I want to find the share of Si replaced by Ga at which Co3PdSi4 (R3) has a lattice parameter c of 8.11 Å, to within 0.01 Å. The runs use SevenNet-l3i5 in SevenNet. The calculations can be set up at 0, 6.25, 12.5 and 25 %, and at no other settings.

First run: at 6.25 %, the value is 7.99 Å. That is lower than wanted. A second run at 12.5 %, to find the direction, gives 8.03 Å. From the last two runs, a linear estimate gives 25.0 %. The closest setting available is 25 %, and it gives 8.12 Å. With this result inside the tolerance, the search is complete after three runs.